**Finding the share of Cl replaced by Br at which MnCdCl4 (single layer) reaches a given lattice parameter a**

To find the share of Cl replaced by Br that gives MnCdCl4 (single layer) a lattice parameter a of 3.87 Å within 0.01 Å, I ran PBEsol calculations in VASP. Settings other than 0, 25, 50, 75 and 100 % cannot be run.

Starting at 0 % gives 3.72 Å. With the first run at the limit of the range giving a value that was too low, every remaining setting lies on one side of it. Next in line was 50 %, which gave 3.78 Å. Since the last step helped but not enough, the next setting is 75 %, which gives 3.83 Å. From a straight line through the last two points, the target falls at about 95 %. At 100 %, the nearest setting, the result is 3.88 Å. That is close enough to 3.87 Å, so no further runs are needed.